This search goes through 9 crystals that contain gallium one at a time, calculating the maximum zone-centre phonon frequency without LO shift with PET-OMAD-S+D3(BJ) in UPET, until one reaches 797.34 cm⁻¹ within 40.00 cm⁻¹.

The mean atomic mass of every candidate is already known and is listed below.

| candidate | mean atomic mass (u) |
|---|---|
| Al4GaInN6 (Cm) | 31 |
| Al2GaB3N6 (Amm2) | 20 |
| GaN (wurtzite) | 42 |
| GaB5N6 (P-62m) | 17 |
| Al2Ga3InN6 (Cm) | 38 |
| AlGa2As3 (P3m1) | 65 |
| Ga6SbAsP4 (Cm) | 62 |
| Al2GaInN4 (P-42m) | 37 |
| GaInSb2 (P-4m2) | 107 |

Previous results suggest that, for crystals that contain gallium, the maximum zone-centre phonon frequency without LO shift is mostly lower where the mean atomic mass is higher. Candidates are picked with this in mind.

The calculation for Al2GaInN4, the first candidate, gives 684.11 cm⁻¹. Below target, hence a candidate with a lower mean atomic mass: Al4GaInN6, with 31 u, giving 772.24 cm⁻¹. This crystal is the one sought, and the search ends.